# Density of WMo3N4 (Fmm2) as a function of strain along [010] under uniaxial stress

The search determines the strain along [010] under uniaxial stress at which the density of WMo3N4 (Fmm2) reaches 10.78 g/cm³ to within 0.01 g/cm³, using PET-MAD-S 1.6 calculations in UPET. Values exist only at -1.6, -0.8, 0, +0.8 and +1.6 %, with no intermediate settings.

The search starts at 0 %, with 10.85 g/cm³. The value so far is too high. Since stretching a crystal usually lowers its density, the next run uses +1.6 %, which gives 10.78 g/cm³. The result matches the target of 10.78 g/cm³ within the tolerance, so the search ends after two runs.